# Adjusting biaxial strain in the (0001) plane to reach a target density in Si5PbC6 (P3m1)

Calculations at the PBE level in ABINIT 10.8.3 are used here to find at which biaxial strain in the (0001) plane the density of Si5PbC6 (P3m1) equals 5.19 g/cm³, within 0.02 g/cm³. Runs are possible only at the following settings: -3.6, -2.4, -1.2 and 0 %.

At 0 %, the first result is 4.96 g/cm³.

Our value at this stage is too low, and stretching a crystal usually lowers its density. The next setting is therefore -2.4 %, with a result of 5.18 g/cm³.

This lies within the tolerance, so the search ends here.